**Finding a target density among crystals of three elements**

Which of these 15 crystals of three elements has a density of 9.2 g/cm³, to within 0.3 g/cm³? We find out by calculating candidates one after another with r2SCAN in VASP 6.6.1.

The table gives the mean atomic mass of each candidate, which is known in advance.

| candidate | structure | mean atomic mass (u) |
|---|---|---|
| KBiTe2 | R-3m | 125.8 |
| HgZnTe2 | P-4m2 | 130.3 |
| CuPtS2 | P4/mmm | 80.7 |
| K2ZnF4 | I4/mmm | 31.4 |
| HgPbO3 | R32 | 91.2 |
| GaInAs2 | Pmn2_1 | 83.6 |
| Nb2AsP | Pc | 72.9 |
| La4AsN3 | Pm-3m | 84.1 |
| BaAuBi | P6_3/mmc | 181.1 |
| Cd4SnSe5 | R-3m | 96.3 |
| Zr3CN2 | P-3m1 | 52.3 |
| BaTiSe3 | Amm2 | 84.4 |
| Li5NbO5 | C2/m | 18.9 |
| HfTaN2 | P3m1 | 96.9 |
| K6SeS2 | I4/mmm | 42.0 |

Among crystals of three elements, those with a higher mean atomic mass mostly have a higher density as well, judging by earlier results. That shapes which candidate we try. The first candidate is KBiTe2, and its density comes out at 5.6 g/cm³. Below target, so on to BaAuBi, where the mean atomic mass is higher (181.1 u). It gives 9.1 g/cm³. This crystal fits the requirement, which wraps up the search after two runs.